## Finding the share of Se replaced by S that gives CdHgTeSe (R3m) a target longitudinal speed of sound

The question here is which share of Se replaced by S brings the longitudinal speed of sound of CdHgTeSe (R3m) to 3.36 km/s within 0.01 km/s, and we address it with Stillinger-Weber in LAMMPS 22 Jul 2025. Runs were possible at 0, 33.3, 66.7 and 100 % and at no other settings, which limits the question to these points.

The search opens with a run at 33.3 %, which gives 3.30 km/s. The value is too low. Because one run cannot indicate the direction, a second one at 100 % is needed, and it gives 3.42 km/s.

Following a linear estimate of about 67 % from the last two runs, we take the closest available setting, 66.7 %, which gives 3.36 km/s. This meets the target of 3.36 km/s within the tolerance, and the search stops.